## Using the share of Ge replaced by Si to bring the volume per atom of NdMn6Ge6 (P6/mmm) to a chosen value

The question was at which share of Ge replaced by Si the volume per atom of NdMn6Ge6 (P6/mmm) would reach 13.54 Å³, within 0.06 Å³, and we answered it with PBE calculations in VASP 6.6.1. Only the settings 0, 16.7, 50 and 83.3 % are admissible for the calculations.

To begin with we ran at 0 %, and the result was 14.72 Å³. That first run, at the outermost setting, gave a value that was too high. Nothing lay past it, so we went the other way to 16.7 %, and the result was 14.52 Å³. Joining the last two results with a straight line pointed to about 99 % for the target. The run at 83.3 %, the nearest available setting, gave 13.57 Å³. That fell inside the tolerance, and we were done after three runs.

For reference, this is every run we made, listed in the order we made them.

```
share replaced (%),volume per atom (Å³)
0,14.72
16.7,14.52
83.3,13.57
```